The search looks for the biaxial strain in the (001) plane that brings the volume per atom of TiRuW2O8 (Pm) to 10.853 Å³ within 0.006 Å³, using PET-OMAD-S calculations in UPET 0.3.1. Only the settings 0, +0.5, +1 and +1.5 % are available for runs.

The search starts at 0 % with a result of 10.770 Å³. So far the value is too low. Given that stretching a crystal usually gives it more volume, +1 % is run next and produces 10.855 Å³. The result lies within the tolerance of the target, and the search stops after two runs.